Runs with PBEsol in VASP are used to find the biaxial strain in the (100) plane that brings the electronic permittivity of Si3GeO8 (C2/m) to 3.63, within 0.01. The choice is limited to -1, 0, +1 and +2 %, since runs are possible only there.

At 0 %, the first run gives 3.67.

The value is too high. With one run the direction is unknown, so a second is made at −1 %, giving 3.64. That is close enough to 3.63. The search needed two runs in all.